Objective: find the pressure at which the density of GeC (P6_3/mmc) reaches 4.42 g/cm³, within 0.01 g/cm³. Method: r2SCAN+D3(BJ) calculations in VASP. Only the settings 0, 0.5, 1, 1.5 and 2 GPa can be run.

At 0 GPa, the first result is 4.34 g/cm³. Status: too low. Because pressure raises the density, the search moves to 0.5 GPa, which yields 4.42 g/cm³. The result meets the target of 4.42 g/cm³ within tolerance. The search ends after two runs.